Among 17 crystals that contain zinc, a crystal is sought whose minimum direct gap lies within 0.100 eV of 2.173 eV. The minimum direct gap is obtained candidate by candidate from r2SCAN calculations in the unnamed code. The candidates and their volumes per atom, as known from earlier calculations, are summarised below.

| candidate | structure | volume per atom (Å³) |
|---|---|---|
| Mg2ZnHgO4 | Amm2 | 13.70 |
| CaZnBiF | P4/nmm | 20.84 |
| ZnBiAsSe | R3m | 29.67 |
| Na2HfZnO4 | C2/m | 11.52 |
| Zn2HgTe2Se | P3m1 | 28.80 |
| MgZn3O4 | P3m1 | 11.81 |
| MgZn5Te6 | Pmm2 | 29.41 |
| MgZn2Se3 | P3m1 | 23.88 |
| Mg2ZnCd2HgTe6 | C2 | 33.59 |
| MgZn4O5 | C2/m | 9.64 |
| ZnPbTe2 | I4/mcm | 28.63 |
| MgZn2Hg2Te5 | I-4m2 | 32.30 |
| Zn2SiO4 | Pbam | 9.09 |
| Zn2Cd2Te3Se | C2 | 30.09 |
| Zn2SeS | P-4m2 | 21.11 |
| MgZn5S6 | Pmm2 | 20.06 |
| K4ZnBiAs | R3m | 40.57 |

The choice among the candidates draws on earlier results for crystals that contain zinc, in which those with a larger volume per atom mostly have a smaller minimum direct gap. The search started from Mg2ZnCd2HgTe6, for which the calculated minimum direct gap is 1.362 eV. The last result is too low, so a crystal with a smaller volume per atom was taken next: MgZn2Se3, with a volume per atom of 23.88 Å³. It gave 2.108 eV. The target is thus met by MgZn2Se3, at 2.108 eV.